The question is which of 14 sheets that contain sulfur has an ionisation energy of 6.60 eV, within 0.06 eV. The ionisation energy is calculated with PBE0@PBE in GPAW, one candidate at a time. The crystal structures were relaxed beforehand with PBE, not with the method used for these values. The band gap of every candidate is available from previous calculations, listed below.

| candidate | band gap (eV) |
|---|---|
| Zr2Se3S | 2.1 |
| Sn2Se3S | 2.1 |
| Sb4Te2Se3S | 1.4 |
| Al2GaSe2S | 3.5 |
| Ge6Te5S | 2.0 |
| HfPt2S6 | 3.1 |
| Sb2SeS2 | 1.8 |
| Bi4TeS5 | 2.2 |
| Sb4Se5S | 1.5 |
| BiSb5S9 | 1.7 |
| Sb4SeS5 | 1.7 |
| MoS2 | 2.8 |
| Ga3Se2S | 3.4 |
| InS | 3.1 |

Earlier results for sheets that contain sulfur show that those with a larger band gap mostly have a higher ionisation energy. That is a useful guide when choosing the next candidate.

The first candidate is Al2GaSe2S, and its ionisation energy comes out at 6.80 eV.

Too high. A smaller band gap should help, so Ga3Se2S is next, with a band gap of 3.4 eV, and it gives 6.80 eV.

The result is above the target, so I moved to a crystal with a smaller band gap, namely HfPt2S6 (3.1 eV). That gives 7.19 eV.

The result for HfPt2S6 moved away from the target. The band gap is a guide here, not the whole story. We are above the target, so I chose Bi4TeS5, which has a smaller band gap (2.2 eV). The calculation gives 7.02 eV.

That is too high, so the next candidate should have a smaller band gap: BiSb5S9, with 1.7 eV. It gives 6.52 eV.

Fitting a straight line to the last two results gives a band gap of about 1.8 eV. The remaining candidate closest to that is Sb2SeS2 (1.8 eV), and it comes out at 6.56 eV.

So this crystal is the one, found after six runs.